This search asks which shear strain between [1-100] and [0001] gives Pb4SeS3 (R-3m) a mean nearest-neighbour distance of 3.020 Å, to within 0.002 Å. Each step is a PBE calculation in VASP 6.6.1. We can compute the crystal only at 0, +1.5, +3 and +4.5 %.

We start at +4.5 % and obtain 2.987 Å. The search starts at an extreme setting, and the value there is too low. That leaves only one direction to go. Setting +3 % comes next and yields 2.998 Å. A linear estimate places the target around 0.0 %. We take the nearest setting, 0 %, and obtain 3.020 Å. The value falls inside the tolerance around the target, which ends the search after three runs.

The table below lists every run described above, in the order we carried them out.

| strain (%) | mean nearest-neighbour distance (Å) |
|---|---|
| 4.5 | 2.987 |
| 3 | 2.998 |
| 0 | 3.020 |